Target: a band gap of 5.62 eV for KLaZr2O6 (I-42m), within 0.03 eV. Parameter: biaxial strain in the (001) plane. Method: HSE06@PBE in GPAW 26.7.0. The input structures were relaxed with r2SCAN prior to this work. Only the settings -2.4, -1.2, 0, +1.2 and +2.4 % can be run.

At +1.2 %, the calculated value is 5.50 eV. The value is too low, and the direction of change is not yet known, so a second run is made at +2.4 %, giving 5.37 eV. The linear estimate is +0.1 %. The next run is therefore at 0 %, and it gives 5.64 eV. The result is within the tolerance, so no further runs are needed. Total: three runs.